We seek the biaxial strain in the (10-10) plane at which the minimum direct gap of HgSe (P3_121) comes to 1.10 eV, within 0.01 eV. Each run is a calculation with r2SCAN+D3(BJ) in VASP. Calculations can be run only at the settings 0, +1.5, +3 and +4.5 %.

Starting at +1.5 %, we obtain 1.13 eV. The value exceeds the target. To learn the direction, we try 0 %, which gives 1.09 eV. This lies within the tolerance. The search ends here. By interpolation, a value of precisely 1.10 eV corresponds to about +0.38 %.